Screening of crystals that contain titanium for density

Calculations with PBEsol in the unnamed code are used to search 12 crystals that contain titanium for a density of 9.451 g/cm³, within 0.300 g/cm³. One candidate is calculated at a time.

The mean atomic masses of the candidates are known beforehand and are tabulated below.

| candidate | mean atomic mass (u) |
|---|---|
| BaSrTi2O6 (Pmma) | 41.67 |
| Ti8Mo4CN3 (P-3m1) | 51.30 |
| TiCoIr2 (P4mm) | 122.81 |
| TiC (P6_3/mmc) | 29.94 |
| TiNbAl2Co8 (R3m) | 55.52 |
| Ca2TiSnO6 (P4/mmm) | 34.27 |
| Ti2SiGeO8 (I-4m2) | 27.04 |
| TiVWC (P6_3mc) | 73.67 |
| TiTaC2 (R3m) | 63.21 |
| TiTa (P3m1) | 114.41 |
| TiCo (CsCl type) | 53.40 |
| HfTiC2 (R-3m) | 62.59 |

Within crystals that contain titanium, earlier results show a higher density for most of those with a higher mean atomic mass. This serves as a guide in choosing among the candidates.

The first candidate is Ca2TiSnO6, whose density comes out as 4.671 g/cm³.

To raise the result, the next crystal has a higher mean atomic mass: TiVWC, at 73.67 u. Its calculation gives 9.541 g/cm³.

This is the crystal in question, and no further candidates are examined.